**A search over biaxial strain in the (11-20) plane for a given strain normal to the plane in MgSnN2 (P3m1)**

The question is at which biaxial strain in the (11-20) plane the strain normal to the plane of MgSnN2 (P3m1) reaches -0.50 %, to within 0.10 %. We answer it by calculation with PBE in VASP. It is worth stating the constraint explicitly: the only settings available for runs are -1.6, -0.8, +0.8 and +1.6 %.

The first calculation is done at +1.6 %. It gives -1.04 %. The value so far is too low. Since a crystal that is stretched in a plane usually gets thinner across it, the next setting should lie on the side this indicates, and so we take -0.8 %, which gives 0.60 %. Treating the last two runs as lying on a straight line, the target falls at about +0.81 %. At +0.8 %, the nearest available setting, we find -0.55 %. This is within the tolerance, and the search is complete after three runs.